## Matching a target band gap within crystals that contain indium

This section identifies a crystal among 8 crystals that contain indium whose band gap equals 0.6 eV within 0.1 eV. Each candidate is calculated in turn with PBE in GPAW. The geometries stem from an earlier relaxation at the PBEsol level.

For every candidate, the mean atomic mass is already known and appears in the table below.

```
candidate	structure	mean atomic mass (u)
Sc3InN4	Pmmn	38.2
Cs2NaInCl6	Fm-3m	61.6
Al2InF9	P4/mmm	28.3
Ga2In2SbAs3	Pm	89.5
Al4In4SbAs3P4	Cm	64.9
Al3InN4	C2/m	31.5
In3CuSn	Cm	105.3
GaInSb2	F-43m	107.0
```

The choice of candidates follows a trend seen in earlier results for crystals that contain indium. In these, a higher mean atomic mass usually comes with a smaller band gap.

The search begins with Ga2In2SbAs3, which yields 0.0 eV. A lower mean atomic mass should raise the result, so we calculate Al4In4SbAs3P4, with 64.9 u, and find 0.6 eV. The crystal thus meets the target of 0.6 eV, and no further candidate is needed.